The question is which of 11 crystals with the half-Heusler structure has an effective hole mass of 0.391 mₑ, within 0.030 mₑ. We calculate the effective hole mass for one candidate at a time, with SCAN in GPAW.

We begin from values obtained in earlier calculations. The band gap of each candidate is shown below.

```json
[
  {"candidate": "HfNiSi", "band gap (eV)": 0.907},
  {"candidate": "TiNiSi", "band gap (eV)": 0.913},
  {"candidate": "VFeP", "band gap (eV)": 0.673},
  {"candidate": "TiCoBi", "band gap (eV)": 1.069},
  {"candidate": "HfNiGe", "band gap (eV)": 0.746},
  {"candidate": "VFeBi", "band gap (eV)": 0.721},
  {"candidate": "LiZnP", "band gap (eV)": 1.580},
  {"candidate": "ZrPtGe", "band gap (eV)": 1.479},
  {"candidate": "ZrSO", "band gap (eV)": 1.554},
  {"candidate": "LiZnAs", "band gap (eV)": 1.088},
  {"candidate": "TiNiGe", "band gap (eV)": 0.771}
]
```

Previous results for crystals with the half-Heusler structure suggest a rule we can use here: a larger band gap mostly comes with a smaller effective hole mass. We pick candidates accordingly.

Run 1: HfNiSi, which gives 0.676 mₑ.

Since we are above the target, we move to a larger band gap. TiCoBi, at 1.069 eV, gives 0.594 mₑ.

A straight line through the last two results puts the target at a band gap of about 1.470 eV. Of the remaining candidates, ZrPtGe (1.479 eV) comes nearest. It gives 0.375 mₑ.

That meets the target of 0.391 mₑ, so the search stops with this crystal.